Among 14 films that contain barium, one with a surface energy of 0.802 J/m², within 0.030 J/m², is sought. The surface energy is calculated for one candidate at a time at the SevenNet-0 level with SevenNet 0.13.0.

The following table lists the candidates together with their mean nearest-neighbour distance, taken from earlier calculations.

```
candidate	crystal structure	film	mean nearest-neighbour distance (Å)
BaMnCoGe2(010)	Fdd2	10.6 Å	2.551
Ba2LaTaO6(010)	C2/m	6.1 Å	2.158
BaSiN2(001)	Cmce	3.8 Å	1.887
BaCu2As2(101)	I4/mmm	11.8 Å	2.611
BaNi2P2(101)	I4/mmm	3.8 Å	2.350
BaSe(001)	rock salt	13.3 Å	3.286
BaSrHf2O6(100)	I-42m	5.8 Å	2.108
BaZrS3(001)	Pnma	13.9 Å	2.608
BaAg2SnS4(010)	I222	7.1 Å	2.521
BaPbS2(11-20)	R-3m	4.3 Å	2.747
Ba2YNbO6(110)	Fm-3m	6.0 Å	2.139
Ba3ZnP2S(110)	P4/mmm	9.9 Å	2.763
BaAg2S2(11-20)	P-3m1	8.8 Å	2.674
Ba2TaBiO6(010)	C2/m	6.1 Å	2.126
```

For films that contain barium, it is known from earlier results that the surface energy is mostly lower where the mean nearest-neighbour distance is larger. This relation is applied when candidates are chosen.

BaNi2P2(101) is calculated first and gives 0.716 J/m². A smaller mean nearest-neighbour distance is sought next because the value is too low, and Ba2LaTaO6(010), with a mean nearest-neighbour distance of 2.158 Å, gives 0.814 J/m². This crystal is therefore the one sought, and the search was ended after two runs.